Matching a wanted density among crystals that contain tantalum

Among 12 crystals that contain tantalum, we look for one whose density is 10.87 g/cm³, give or take 0.30 g/cm³, using r2SCAN in VASP to calculate one candidate after another. What is known in advance is the mean atomic mass of each candidate, given in the following table.

```
candidate   structure  mean atomic mass (u)
TaGe             Cmmm                   127
Ta3VC4           Pmmm                    80
Ta2NbAlCN3       Pmm2                    67
HfTa2C3          Immm                    96
Ta2Nb3VN6          P3                    65
Hf2TaN3            Cm                    97
CaTaPd4P4        C2/m                    77
TaW2            P-3m1                   183
Ta2WN3            P-6                    98
KTaO3            Cmcm                    54
NaTaAs2          R-3m                    88
Ti4Ta3VC8        C2/m                    55
```

A pattern from earlier results for crystals that contain tantalum helps here: those whose mean atomic mass is higher mostly have a density that is higher. First up is Ta3VC4, which gives 12.45 g/cm³. That is too high, so the next candidate should have a lower mean atomic mass: Ta2Nb3VN6, at 65 u. It gives 9.67 g/cm³. A linear estimate from the last two results points to a mean atomic mass near 71 u. The closest remaining candidate is Ta2NbAlCN3, with 67 u, and its result is 10.74 g/cm³. This crystal meets the target, and the search stops here.